The question considered here is which pressure brings the lattice parameter c of InGaZnO4 (R3m) to 25.65 Å, to within 0.02 Å. It is answered by calculations in the unnamed code with r2SCAN. Runs were possible at 0, 2.5, 5 and 10 GPa only, and the discussion below is confined to these settings.

The search begins at 0 GPa, where the result is 25.76 Å. At 5 GPa, the calculation gives 25.53 Å. This setting was selected because the preceding value was too high and because pressure usually shortens the lattice parameters. Drawing a straight line through the two most recent results, the target would be met at approximately 2.4 GPa. The calculation is therefore made at 2.5 GPa, the nearest available setting, and gives 25.64 Å. With this result, the target of 25.65 Å is met within the tolerance, and the search concludes after three runs.